Which of 10 films with (11-20) faces has an ionisation energy of 5.438 eV, within 0.080 eV? I calculate the ionisation energy with HSE06 in VASP 6.6.1, one candidate at a time. Before these calculations, I relaxed the crystal structures with LDA.

From earlier calculations I already know the band gap of each candidate:

```json
[
  {"candidate": "AlB3As2P2(11-20)", "crystal structure": "R3m", "film": "8.5 Å", "band gap (eV)": 1.11},
  {"candidate": "Y3C2Br(11-20)", "crystal structure": "P-3m1", "film": "7.2 Å", "band gap (eV)": 1.00},
  {"candidate": "K2BrCl(11-20)", "crystal structure": "R-3m", "film": "8.8 Å", "band gap (eV)": 5.30},
  {"candidate": "AlBAs2(11-20)", "crystal structure": "R3m", "film": "16.4 Å", "band gap (eV)": 0.80},
  {"candidate": "Al3GaAsP3(11-20)", "crystal structure": "R3m", "film": "3.9 Å", "band gap (eV)": 2.80},
  {"candidate": "In3AsP2(11-20)", "crystal structure": "P3m1", "film": "6.3 Å", "band gap (eV)": 1.06},
  {"candidate": "BiSb(11-20)", "crystal structure": "R3m", "film": "8.8 Å", "band gap (eV)": 0.32},
  {"candidate": "Al2SbAs(11-20)", "crystal structure": "R3m", "film": "10.4 Å", "band gap (eV)": 1.07},
  {"candidate": "ScAlN2(11-20)", "crystal structure": "P-6m2", "film": "3.5 Å", "band gap (eV)": 2.18},
  {"candidate": "Zn2AsBr(11-20)", "crystal structure": "R3m", "film": "4.1 Å", "band gap (eV)": 3.29}
]
```

I choose the next candidate using a trend from earlier results: in films with (11-20) faces, a larger band gap mostly comes with a higher ionisation energy.

1. I begin the search with K2BrCl(11-20) and obtain an ionisation energy of 6.539 eV.
2. To bring the value down, I go to a crystal with a smaller band gap: Zn2AsBr(11-20) (3.29 eV). It gives 6.189 eV.
3. Too high, so the next candidate should have a smaller band gap. I pick Al3GaAsP3(11-20), with 2.80 eV, which gives 6.306 eV.
4. The rule of thumb fails for Al3GaAsP3(11-20): its result lies further from the target. So the band gap is only part of the picture, and I keep searching. Since the value is too high, I choose a crystal with a smaller band gap, namely Al2SbAs(11-20) at 1.07 eV. Its result is 5.403 eV.

This crystal meets the requirement, so no further candidates need to be checked.